## Which share of Hf replaced by Zr gives HfSnSe4 (single layer) the wanted mean nearest-neighbour distance

At which share of Hf replaced by Zr does HfSnSe4 (single layer) have a mean nearest-neighbour distance of 2.6728 Å, within 0.0003 Å? The calculations below, done with PBEsol in VASP, answer this. The setup allows runs at 0, 25, 50, 75 and 100 % and at no other settings.

The first setting is 75 %. The result is 2.6790 Å. The value is too high. With only one run the direction is unknown, so I tried 50 %, which gives 2.6748 Å. The last step went the right way but not far enough, so the next run is at 25 %, further on. It gives 2.6727 Å. That is close enough to 2.6728 Å, so no further runs are needed. An interpolation between the runs places exactly 2.6728 Å at about 26.2 %.